At which strain along [001] under uniaxial stress the volume per atom of Si3Ge3N8 (Pm) reaches 11.30 Å³, within 0.01 Å³, is determined below by a series of PBEsol calculations in VASP 6.6.1. The available runs are restricted to the settings -3, -2, -1 and 0 %.

The initial run is made at -3 % and gives 11.24 Å³. The last value was too low. Because stretching a crystal usually gives it more volume, the search continued at -1 %, where the value is 11.34 Å³. The last two results, joined by a straight line, reach the target at roughly -1.8 %. At -2 %, the nearest available setting, the result is 11.29 Å³. With this result the target of 11.30 Å³ is met within the tolerance, and the search ends.